At which biaxial strain in the (001) plane does the band gap of Ge2SnTe2Se (Imm2) come to 0.32 eV, within 0.01 eV? This was determined from mBJ calculations performed in VASP. Structural relaxation had been performed separately, using PBE, before the properties were calculated. Runs are available at 0, +1.2, +2.4 and +3.6 % and at no other settings.

An initial calculation at +1.2 % returned 0.27 eV. With the value too low and only one run available, the direction was uncertain, so a second calculation was carried out at 0 %. It gave 0.23 eV.

A straight line through the last two points reaches the target at about +2.7 %. The nearest available setting is +2.4 %, which gave 0.30 eV. A linear estimate based on the last two runs places the target near +3.1 %. We therefore calculated at +3.6 %, the closest available setting, and obtained 0.32 eV. The result is within the tolerance, and no further runs were needed. In total the search took four runs.